I want the isotropic strain at which SiC (P6_3mc) has a shortest interatomic distance of 1.93 Å, to within 0.01 Å. To find it, I run LDA calculations in the unnamed code. Only the following settings can be computed: 0, +0.75, +1.5, +2.25 and +3 %.

The first run, at 0 %, gives 1.87 Å. +0.75 % is the next setting I try, because the value is too low and stretching the lattice lengthens the bonds. It yields 1.89 Å. The straight line through the last two runs crosses the target at about +2.25 %. I therefore calculate at +2.25 %, the nearest setting, which yields 1.91 Å. From the last two points, a straight line gives roughly +3.75 %. The closest setting I can use is +3 %, and it gives 1.93 Å. That is close enough to the target of 1.93 Å, and I stop.